The aim is to set the biaxial strain in the (110) plane so that InBN2 (P-4m2) reaches a minimum direct gap of 0.912 eV, to within 0.006 eV. Calculations with WC in GPAW are used for this. Structural relaxation was done first, with PBEsol, not with the method used for the values here. Runs are only possible at -1, -0.5, 0, +0.5 and +1 %.

To begin, we take 0 %. This yields 0.883 eV. That is too low. A second point is needed to see the trend. At -0.5 % the value is 0.898 eV. On a straight line through the last two results, the target lies at about -0.97 %. At -1 %, the nearest available setting, we get 0.913 eV. This is within the tolerance, so the search ends.